**Finding the strain along [1-100] under uniaxial stress that gives LuNi5 (P6/mmm) a target volume per atom**

This search asks at which strain along [1-100] under uniaxial stress the volume per atom of LuNi5 (P6/mmm) reaches 13.22 Å³, within 0.01 Å³. MACE-MPA-0 calculations in MACE 0.3.16 answer it. For this question, the data set offers runs at -1, 0, +1 and +2 % and nowhere else.

The first run, at +1 %, gives 13.33 Å³.

The current value is too high, and stretching a crystal usually gives it more volume. The search therefore continues with −1 %, where it finds 13.22 Å³.

This lies within the tolerance, so the search stops.